# Finding a crystal with a given formation energy among crystals that contain cadmium

Our task is to find, among 11 crystals that contain cadmium, a crystal with a formation energy of -1.6542 eV/atom, within 0.0600 eV/atom. Each candidate is calculated in turn with PBEsol, using VASP 6.6.1.

From earlier calculations we already know the volume per atom of each candidate, as listed in the following table.

| candidate | volume per atom (Å³) |
|---|---|
| ZrCd2SnO6 (P4/mmm) | 13.321 |
| Zn3CdSeS3 (Amm2) | 21.332 |
| K4CdP2 (R-3m) | 35.116 |
| Cd2SnTeSe2 (P-3m1) | 25.183 |
| MgZnCdO3 (Cmc2_1) | 13.085 |
| Be3CdSeS3 (P3m1) | 17.213 |
| CdAg2SiTe4 (I-42m) | 30.549 |
| LiIn2Cd (F-43m) | 21.981 |
| Zn3Cd5Se4S4 (Cm) | 24.240 |
| MgZnCd2O4 (Cm) | 13.978 |
| CdCu2PbTe4 (I-42m) | 30.288 |

Our choice is guided by earlier results for crystals that contain cadmium, in which a larger volume per atom mostly went along with a higher formation energy. Our first choice is Zn3Cd5Se4S4, for which we obtain -0.6059 eV/atom. Since the result is too high, MgZnCdO3 comes next. Its volume per atom of 13.085 Å³ is smaller. The calculation gives -1.7321 eV/atom. A linear estimate from the last two results places the target near a volume per atom of 13.857 Å³. Among those left, MgZnCd2O4 comes closest with 13.978 Å³, and the calculation gives -1.5166 eV/atom. As the last result is too high, we pick ZrCd2SnO6, whose volume per atom of 13.321 Å³ is smaller, and find -1.6916 eV/atom. With this result inside the tolerance, we have found the crystal we were looking for.